This search looked among 13 crystals of space group Cm for one with an effective hole mass of 0.83 mₑ, within 0.03 mₑ, calculating one candidate after another with PBEsol in VASP. Earlier calculations had already given the minimum direct gap of every candidate. These values are listed below.

```
candidate     minimum direct gap (eV)
Al4SbAsP2                        0.75
Al5InSb4As2                      0.50
AlGa4InP6                        1.24
ZnHgPb2S4                        0.87
Mg10TeSe8S                       1.80
Na2HgSiTeSe3                     0.91
ZnCd3Se3S                        0.58
Ga2InAsP2                        0.81
Al2Ga5InP8                       1.19
ZrGePb2N4                        2.27
B4SbAsP2                         0.92
AlGa4As4P                        0.96
Ga4As3P                          0.70
```

The candidates were ordered using earlier results for crystals of space group Cm: in those, a larger minimum direct gap mostly meant a larger effective hole mass.

The calculation for Al2Ga5InP8, taken first, gave 0.30 mₑ.

Too low, so the search moved to a larger minimum direct gap, choosing Mg10TeSe8S at 1.80 eV. It gave 0.78 mₑ.

Being too low, the result pointed to a larger minimum direct gap. ZrGePb2N4 (2.27 eV) was calculated next and gave 0.81 mₑ.

That result was within the tolerance, and the search among the crystals ended with this one.